For ScAuGe (P6_3mc), we search for the biaxial strain in the (0001) plane that brings the mean nearest-neighbour distance to 2.6600 Å, within 0.0060 Å. Each run uses r2SCAN in the unnamed code. The available runs use -4.5, -3, -1.5 and 0 %, and nothing lies in between.

At −4.5 %, the first calculation yields 2.5921 Å.
The current result is too low. Since stretching a crystal usually moves its atoms apart, the next run moves to −1.5 %, which gives 2.6480 Å.
The direction is right, the step too small. At 0 %, further along, we obtain 2.6759 Å.
Since 2.6600 Å falls between the results of the adjacent settings −1.5 % and 0 %, and both lie outside the tolerance, no setting succeeds. The nearest is −1.5 % with 2.6480 Å. A linear estimate puts the target at roughly −0.9 %.